# The surface energy of films with (110) faces that contain aluminium: a screening for a specified value

Among 16 films with (110) faces that contain aluminium, a crystal with a surface energy of 1.05 J/m², within 0.04 J/m², is sought. Candidates are calculated one after another with EAM, using LAMMPS 22 Jul 2025.

The table below lists the mean nearest-neighbour distance of each candidate, as obtained in earlier calculations.

| candidate | crystal structure | film | mean nearest-neighbour distance (Å) |
|---|---|---|---|
| Al2CuAg(110) | P4mm | 9.9 Å | 2.70 |
| ZrAlCu2(110) | Heusler | 8.7 Å | 2.67 |
| AlPt(110) | P4/mmm | 6.8 Å | 2.65 |
| Al5Ni2(110) | C2/m | 10.6 Å | 2.51 |
| AlNi(110) | CsCl type | 6.1 Å | 2.43 |
| AlCoAgPt(110) | F-43m | 4.3 Å | 2.60 |
| AlFe3(110) | Fm-3m | 6.1 Å | 2.51 |
| TiAlCu2(110) | P4mm | 6.2 Å | 2.58 |
| Al3Ag(110) | P2/c | 14.3 Å | 2.81 |
| TaAlCo2(110) | Heusler | 6.2 Å | 2.54 |
| Al7Cu(110) | Pmmm | 6.8 Å | 2.75 |
| AlCu(110) | P4/mmm | 3.9 Å | 2.56 |
| Al5NiAg2(110) | Pmm2 | 7.0 Å | 2.73 |
| Al4CuPt(110) | Cmme | 6.7 Å | 2.59 |
| Al(110) | fcc | 5.6 Å | 2.80 |
| Al2CoNi(110) | P4/mmm | 6.0 Å | 2.43 |

Earlier results for films with (110) faces that contain aluminium show that those with a larger mean nearest-neighbour distance mostly have a lower surface energy. This guides the choice of candidates.

1. The search starts with AlCu(110), for which the calculation gives 1.46 J/m².
2. The result lies above the target. Moving to a larger mean nearest-neighbour distance, the next candidate is Al2CuAg(110) (2.70 Å), which gives 1.13 J/m².
3. The straight line defined by the two most recent results reaches the target at a mean nearest-neighbour distance near 2.73 Å. Accordingly, Al5NiAg2(110) is calculated next, its mean nearest-neighbour distance of 2.73 Å being the closest among those left. The result is 1.01 J/m².

This lies within the tolerance, and the crystal is accordingly the one being looked for.